Screening crystals that contain iodine by formation energy

PET-MAD-S 1.6 calculations in UPET are run on 14 crystals that contain iodine, one at a time, until one shows a formation energy of -1.01 eV/atom within 0.07 eV/atom.

The table lists the mean nearest-neighbour distance of each candidate, taken from earlier calculations.

```
candidate                  mean nearest-neighbour distance (Å)
NaSnIBr2 (P4/mmm)                                       3.1517
Zn4CI4 (I4/mmm)                                         2.6329
CsSnI2Br (P4/mmm)                                       3.2555
Ge4P2IBr (Cm)                                           2.6420
Ca2AsI (R-3m)                                           3.0404
Cs2GePbI6 (P4/m)                                        3.2244
RbGeI3 (cubic perovskite)                               3.1980
Cs2RbI3 (I4/mmm)                                        3.7784
MgZnI4 (I4_1/amd)                                       3.2111
Ga4Se2SI (Cm)                                           2.5716
Na6I3N (Fm-3m)                                          2.6595
Na4PI2N (P3m1)                                          2.6494
CsTlIBr (P4/mmm)                                        3.5530
K2Li3TlI3Br3 (Cm)                                       2.9830
```

In earlier results on crystals that contain iodine, the formation energy was mostly lower for those with a larger mean nearest-neighbour distance. This trend guides the choice.

We begin with Cs2GePbI6. Its formation energy comes out as -1.19 eV/atom. This is too low, so the next candidate has a smaller mean nearest-neighbour distance: NaSnIBr2, at 3.1517 Å. It gives -1.02 eV/atom. This crystal is the match, and the search concludes.